The task was to find the strain along [110] under uniaxial stress at which the volume per atom of MgSiP2 (I-42d) reached 20.74 Å³, within 0.01 Å³. This was answered with calculations using PBEsol in the unnamed plane-wave code. Runs were limited to -2, -1, 0, +1 and +2 %, and the answer was sought among these settings only.

A first run was made at -2 %. It gave 20.62 Å³. The result was too low, and it is known that stretching a crystal usually gives it more volume. The search therefore moved to -1 %, which gave 20.67 Å³. A linear estimate from the last two runs put the target at about +0.4 %, so we ran at 0 %, the closest setting available. It gave 20.71 Å³. Drawing a straight line through the last two results gave about +0.7 % for the target. The run at +1 %, the nearest possible setting, gave 20.74 Å³. With this result inside the tolerance, the search was complete after four runs.